We want to find, among 11 crystals that contain magnesium, one whose bulk modulus is 105.9 GPa to within 4.0 GPa. Each candidate is calculated in turn with PBE in CP2K.

From previous calculations we already know the formation energy of each candidate. These values are listed here.

| candidate | structure | formation energy (eV/atom) |
|---|---|---|
| Mg2ZrGeO6 | R3 | −2.503 |
| MgAg | CsCl type | −0.242 |
| Mg7Ta | Fm-3m | 0.192 |
| MgCuSb | half-Heusler | −0.204 |
| Mg6SiGe2 | Immm | −0.212 |
| MgTiO3 | R-3 | −2.896 |
| LaYMgOs | F-43m | 0.051 |
| MgTlH3 | cubic perovskite | 0.082 |
| K2MgZnF6 | Fm-3m | −2.882 |
| MgSnO3 | R-3 | −1.942 |
| Mg2HfGeO6 | R3 | −2.574 |

Among crystals that contain magnesium, a higher formation energy has mostly gone together with a lower bulk modulus in earlier results. We use this to choose the next candidate.

1. For Mg2ZrGeO6, the first candidate, the calculation yields 137.4 GPa.
2. Because the result is too high, we choose MgSnO3 next, whose formation energy of −1.942 eV/atom is higher. Its value is 132.2 GPa.
3. That is too high, so a crystal with a higher formation energy is next: MgAg, whose formation energy is −0.242 eV/atom. It gives 62.0 GPa.

The search is closed without a match. In the course of three runs, the computed results and the search rule together indicated that the crystal we want should have a formation energy between −1.942 eV/atom and −0.242 eV/atom, yet none of the candidates still left to try has a formation energy in that span. The closest we came was with MgSnO3, at 132.2 GPa.